# ZnBeTe2 (P-4m2): adjusting biaxial strain in the (001) plane to reach a wanted mean nearest-neighbour distance

The question is at which biaxial strain in the (001) plane the mean nearest-neighbour distance of ZnBeTe2 (P-4m2) reaches 2.4825 Å, to within 0.0010 Å. We answer it by calculation with PBEsol in VASP 6.6.1. We should keep in mind that runs can only be made at the following settings: -1.5, -0.75, 0, +0.75 and +1.5 %.

A first run at 0 % yields 2.4960 Å. The value so far is too high. Since stretching a crystal usually moves its atoms apart, the next setting should lie on the side this indicates, and so we take -1.5 %, which gives 2.4820 Å. This is within the tolerance, and the search is complete after two runs.